This section searches 13 crystals of space group Amm2 for a band gap of 1.8 eV, with a tolerance of 0.1 eV. The band gap of each candidate is computed in turn with GPAW at the PBE level. The following table gives the formation energy of every candidate. These values come from earlier calculations.

```
candidate      formation energy (eV/atom)
Al3GaAsP3                          -0.545
KZr2BiO6                           -2.615
CrMoTeO9                           -1.236
VFeB2                              -0.559
BaTi2SnO6                          -2.650
BaCaTi4Pb2O12                      -2.691
Cu5AgPb2                            0.171
CsPbBr3                            -1.412
La2Be3As2P2                        -0.638
Zr2SnPb3O9                         -2.118
LaLu2AlO6                          -3.209
Sr2Bi2BrClO4                       -1.993
Co2Pt4Ge3                          -0.248
```

Earlier results for crystals of space group Amm2 show that those with a higher formation energy mostly have a smaller band gap. This was used to guide the choice. The search begins with KZr2BiO6, which gives 3.4 eV. Too high a value calls for a higher formation energy. The next candidate, CsPbBr3 with -1.412 eV/atom, gives 1.9 eV. This is the crystal being searched for, and the search ends after two runs.